## Locating a specified cohesive energy among crystals that contain nitrogen

Target: a cohesive energy of 5.453 eV/atom, within 0.070 eV/atom, among 12 crystals that contain nitrogen. Each candidate is calculated with r2SCAN in VASP, one after the other. The crystal structures were relaxed beforehand with a different method, HSE06. The known mean atomic mass of the candidates is as follows.

```
candidate   structure  mean atomic mass (u)
MgZnC2N4         P2/m                  21.2
MgGeN2           R-3m                  31.2
AgCSN             R3m                  41.5
SbNO       I2_12_12_1                  50.6
BePbN2          I-42d                  61.1
BeGeN2          I-42d                  27.4
AsNO       I2_12_12_1                  35.0
BeCN2           I-42d                  12.3
MgCN2            R-3m                  16.1
ZnCN2            R-3m                  26.4
AgTeCN            R3m                  65.4
PNO        I2_12_12_1                  20.3
```

In crystals that contain nitrogen, the cohesive energy is mostly lower when the mean atomic mass is higher, as earlier results show. The search uses this trend to pick candidates. The first candidate is ZnCN2, with a cohesive energy of 4.749 eV/atom. The result is too low, so the next candidate has a lower mean atomic mass: BeCN2, with 12.3 u. It gives 5.705 eV/atom. A straight line through the last two results puts the target at a mean atomic mass of about 16.0 u. Of the remaining candidates, MgCN2 comes nearest, at 16.1 u, and gives 5.475 eV/atom. This crystal meets the target of 5.453 eV/atom, found after three runs.